At which thickness of a film with (10-10) faces does the density of states near the Fermi level of Hf (hcp) come to 1.263 states/eV per atom, within 0.002 states/eV per atom? Calculations with PBE in FLEUR give the answer. The structures used here are not relaxed with the same method. They were relaxed earlier with PBEsol. Results can be looked up for the settings 5.5, 8.2, 10.9 and 13.7 Å, but not for any intermediate setting.

At 10.9 Å, the first run gives 1.260 states/eV per atom.

This value is too low. With only one run we cannot tell in which direction to move, so we try 8.2 Å next and get 1.264 states/eV per atom.

The result lies within the tolerance, and no further runs are needed.